Finding the biaxial strain in the (100) plane that gives VInP2Cl2 (Pm) a target volume per atom

I searched for the biaxial strain in the (100) plane that gives VInP2Cl2 (Pm) a volume per atom of 20.978 Å³, accepting a deviation of 0.010 Å³. All runs used rev-vdW-DF2 with VASP. The available settings are limited to -1, -0.5, 0, +0.5 and +1 %, so the answer has to be taken from among these.

At +1 %, the calculation gives 21.107 Å³. Because stretching a crystal usually gives it more volume, and the current value is too high, the appropriate next step is +0.5 %. The run there gives 21.037 Å³.

A straight line through the last two runs reaches the target at about +0.08 %. The nearest available setting is 0 %, which gave 20.972 Å³. The result is within the tolerance, which ends the search after three runs.